## A screen of crystals of space group R-3m for a given mean nearest-neighbour distance

Which of 10 crystals of space group R-3m has a mean nearest-neighbour distance of 1.585 Å, within 0.030 Å? We calculate the mean nearest-neighbour distance for one candidate at a time, with PET-MAD-S 1.6 in UPET 0.3.1. The known values of the mean atomic mass are these:

```
candidate   mean atomic mass (u)
LiSn2As2                    78.8
Ge2Sn2Se3S                  81.5
LiMg                        15.6
Al2Cu3Rh3                   69.2
Li4NCl                      12.9
ScTlSe2                    101.8
CdAu4                      180.1
B13N2                       11.2
Ti2Ta3V2C7                  58.9
Sc4Zn2CuIr                  70.8
```

Among crystals of space group R-3m, a higher mean atomic mass mostly goes with a larger mean nearest-neighbour distance. Earlier results show this. It guides our choice.

The search begins with Li4NCl, which gives 2.072 Å. Too high. We need a lower mean atomic mass, so we take B13N2 (11.2 u). It gives 1.596 Å. The result is close enough to 1.585 Å, and the search stops here.